Here the task is to pick, out of 14 crystals of space group C2/c, one whose minimum direct gap is 1.3 eV, within 0.2 eV. Each candidate is run separately with PBEsol in GPAW.

From earlier calculations, the volume per atom of each candidate is already known:

```
candidate,volume per atom (Å³)
Li7VAs4,17.696
CsLuC2O6,15.040
Ge2SnO6,13.459
V2O5,10.196
Pb3TeSe2,29.911
FeSbO2F2,12.976
FeP4,14.293
MgZnSi2O6,11.008
FeAs4,17.867
Sc2AlN3,10.298
TiGe2O6,13.028
YTaO4,12.043
SiGe2,21.910
YNbO4,11.989
```

Among crystals of space group C2/c, a larger volume per atom mostly goes with a smaller minimum direct gap, at least in earlier results. That is a useful guide here.

The first candidate is FeSbO2F2, and its minimum direct gap comes out as 0.6 eV.

With the last result too low, Sc2AlN3 follows (volume per atom 10.298 Å³, which is smaller), and it gives 1.5 eV.

This crystal matches 1.3 eV within tolerance, which ends the search.